For ZrSe2 (CdI2 type), the strain along [11-20] under uniaxial stress giving a mean nearest-neighbour distance of 2.674 Å within 0.001 Å is sought by calculation (PBE+D3(BJ), GPAW 26.7.0). The calculations can be done at -4.5, -3, -1.5 and 0 % and at no other settings.

First run at 0 %: 2.682 Å. So far the value is too high. The next run uses -3 %, chosen because stretching a crystal usually moves its atoms apart. It gives 2.668 Å.

The last two runs, joined by a straight line, put the target near -1.7 %. At -1.5 %, the nearest setting, the result is 2.674 Å. The run at -1.5 % gives 2.674 Å, which meets the target. Runs made: three runs.